## Search over pressure for a target volume per atom of Cu (fcc)

The question here is at which pressure the volume per atom of Cu (fcc) comes within 0.05 Å³ of 10.92 Å³. I answered it with PBE calculations in VASP 6.6.1. Calculations are possible at 0, 4, 8, 12 and 16 GPa only, and at no other setting.

A first calculation at 8 GPa gives 11.39 Å³.

So far the value is too high. Since pressure lowers the volume per atom, I moved to 16 GPa, which gives 10.93 Å³.

With this result the search is finished, after two runs in total.